Which share of Al replaced by Ga gives LiAlO2 (P4_12_12) the wanted density

Question: for which share of Al replaced by Ga is the density of LiAlO2 (P4_12_12) equal to 3.843 g/cm³, within 0.070 g/cm³? I settle it with calculations at the PBE level in VASP 6.6.1. The settings available to me are 0, 25, 50, 75 and 100 %, and nothing in between.

I start at 75 %, which gives 3.573 g/cm³. Since the result is too low and a single run shows no direction, I add a run at 50 %. It yields 3.247 g/cm³. A straight line through the last two runs reaches the target at about 96 %. The nearest available setting is 100 %, which gives 3.886 g/cm³. I am now within the tolerance of the target and stop after three runs.

All runs from the steps above are listed below in the order I made them.

| share replaced (%) | density (g/cm³) |
|---|---|
| 75 | 3.573 |
| 50 | 3.247 |
| 100 | 3.886 |